Our goal is a density of 10.8 g/cm³, within 0.2 g/cm³, and the candidates are 9 crystals of two elements. Each is calculated separately with MACE-MPA-0 using MACE. The mean atomic mass is already known for every candidate, and the table below lists it.

```
candidate	structure	mean atomic mass (u)
InBi5	P-62m	193.3
Fe3Pd	Cmmm	68.5
Cr2Te3	R-3	97.4
HgTe	CsCl type	164.1
AlNi3	P-6m2	50.8
SrGe2	P6/mmm	77.6
RuMo2	CdI2 type	97.7
SiP2	Pa-3	30.0
NbPt2	Immm	161.0
```

For crystals of two elements, earlier results suggest that the mean atomic mass and the density tend to rise together: a higher mean atomic mass mostly comes with a higher density. This guides the choice of candidates. Our first calculation is for SiP2, and it returns a density of 3.2 g/cm³. The result falls short of the target. We therefore choose NbPt2, with its higher mean atomic mass of 161.0 u, and the calculation gives 16.4 g/cm³. Drawing a straight line through the two latest results, we expect the target near a mean atomic mass of 105.4 u. The closest remaining candidate is RuMo2 (97.7 u), which yields 10.7 g/cm³. With that, the search is over, since this crystal matches the target within the tolerance after three runs.